Among 12 crystals of space group P-6m2 that contain nitrogen, a crystal with a density of states near the Fermi level of 0.569 states/eV per atom ± 0.020 states/eV per atom is sought. Candidates are calculated one by one with rev-vdW-DF2 in VASP 6.6.1. The volume per atom of each candidate, known from earlier calculations, is listed below.

| candidate | volume per atom (Å³) |
|---|---|
| NiBN2 | 11.27 |
| NiBPN | 13.69 |
| VCrN2Cl2 | 15.63 |
| BaSiN2 | 22.82 |
| GeSnN2 | 15.86 |
| InCdH2N | 15.85 |
| BeSiN2 | 9.58 |
| TiBPN | 12.12 |
| InB3P2N2 | 15.03 |
| FeBPN | 11.74 |
| NbIN | 19.72 |
| CdGeN2 | 16.27 |

Among crystals of space group P-6m2 that contain nitrogen, a larger volume per atom mostly goes with a higher density of states near the Fermi level, according to earlier results. The choice of the next candidate follows this trend. Starting with NbIN gives 0.695 states/eV per atom. Above target, so the next choice is CdGeN2, with a smaller volume per atom of 16.27 Å³. It yields 0.574 states/eV per atom. This crystal satisfies the tolerance for the target value 0.569 states/eV per atom, which ends the search after two runs.